We look for a change in volume per atom of 0.60 %, to within 0.03 %, among 12 arsenic-doped crystals that contain phosphorus, calculating the candidates one by one with PBE in VASP.

The table below gives the distance to the site's neighbours for each candidate, as obtained in earlier calculations.

| candidate | crystal structure | defect | mean distance to neighbours (Å) |
|---|---|---|---|
| NiMoP | P-62m | As-doped, cell of 27 atoms | 2.3071 |
| Zr2Ge2PCl | P4mm | As-doped, cell of 24 atoms | 2.7630 |
| Ga3SbP2 | P3m1 | As-doped, cell of 36 atoms | 2.5135 |
| In4SbP2N | P-4m2 | As-doped, cell of 32 atoms | 2.6401 |
| Ba3Zn3P2TeO14 | P321 | As-doped, cell of 46 atoms | 1.7230 |
| LiFeP | P4/nmm | As-doped, cell of 24 atoms | 2.3302 |
| Ga3In2P5 | Imm2 | As-doped, cell of 30 atoms | 2.4905 |
| LiPF6 | R-3 | As-doped, +3% biaxial strain in the (0001) plane, cell of 32 atoms | 1.7695 |
| AlGaIn4P6 | Pm | As-doped, cell of 24 atoms | 2.5760 |
| AlIn2P3 | P3m1 | As-doped, cell of 24 atoms | 2.6142 |
| CsMn2P2 | I4/mmm | As-doped, cell of 25 atoms | 2.3933 |
| Al3In3Sb4P2 | P3m1 | As-doped, cell of 36 atoms | 2.7017 |

Previous results for arsenic-doped crystals that contain phosphorus point to a simple trend, in which those with a larger distance to the site's neighbours mostly have a smaller change in volume per atom. The choice of candidates follows this trend.

We start with As-doped Ga3SbP2, which gives 0.69 %. The value is too high. As-doped AlIn2P3 has a larger distance to the site's neighbours, namely 2.6142 Å, so it comes next, giving 0.94 %. The result for As-doped AlIn2P3 moved away from the target, against the rule of thumb, so the distance to the site's neighbours is not all that counts. We carry on with the search. To bring the result down, we choose As-doped Zr2Ge2PCl, whose distance to the site's neighbours is larger at 2.7630 Å. The calculation gives 0.31 %. Going by a linear estimate through the last two results, the target lies at a distance to the site's neighbours near 2.6945 Å. Among the remaining crystals, As-doped Al3In3Sb4P2 is closest with 2.7017 Å, and it gives 0.61 %. So this is the crystal in question, and no further candidates need to be checked.